## Worked problem: a target Fermi velocity among crystals that contain phosphorus

Question: which of the 14 crystals that contain phosphorus reaches a Fermi velocity of 3.52 ×10⁵ m/s, within 0.20 ×10⁵ m/s? It is answered by calculating one candidate at a time with PBE in SIESTA. All structures come from an earlier relaxation with PBEsol, a different method.

For all candidates, the mean atomic mass is given below:

\begin{tabular}{lrr}
\hline
candidate & structure & mean atomic mass (u) \\
\hline
NbMnP2 & P-3m1 & 52 \\
Ta2BP & R-3m & 101 \\
VMnP2 & P-3m1 & 42 \\
TiWPC & R3m & 69 \\
ZrMoP2 & P-6m2 & 62 \\
Mo2AsP & P-6m2 & 74 \\
MnMoP2 & P-3m1 & 53 \\
ZnRuP2 & R3m & 57 \\
Ni2AsP & P-6m2 & 56 \\
WP & WC type & 107 \\
MnP & NiAs type & 43 \\
MoP & WC type & 63 \\
VNiP & half-Heusler & 47 \\
AlInSbP & Pmm2 & 74 \\
\hline
\end{tabular}

For crystals that contain phosphorus, earlier results suggest that a higher mean atomic mass mostly comes with a higher Fermi velocity. The candidates are picked with this in mind. The first candidate is Mo2AsP, with a Fermi velocity of 5.74 ×10⁵ m/s. Too high. Next is NbMnP2, chosen for its lower mean atomic mass of 52 u, and it gives 3.29 ×10⁵ m/s. Next comes MnMoP2, whose mean atomic mass of 53 u is nearest to 54 u, where a straight line through the last two results reaches the target. It gives 4.00 ×10⁵ m/s. Based on the results so far and the search rule, the mean atomic mass of the wanted crystal should lie between 52 u and 53 u. None of the untried candidates has a value there, so the search stops without a result. The closest value, 3.29 ×10⁵ m/s, belongs to NbMnP2.